Goal: the biaxial strain in the (0001) plane at which the minimum direct gap of SiGe3 (P6_3mc) reaches 1.186 eV, within 0.020 eV. Calculations use HSEsol in VASP 6.6.1. Geometry relaxation was done separately, using PBEsol. The available settings are -2.4, -1.6, -0.8 and 0 %. No others can be run.

First setting 0 %. The value comes out as 0.830 eV. Run one was at an extreme setting. The value was below the target. Only one direction is left to search. -0.8 % was tried next. Result: 0.960 eV. A straight line through the last two runs reaches the target at about -2.19 %. The nearest available setting is -2.4 %. It gives 1.181 eV. This is within the tolerance. The search ends here.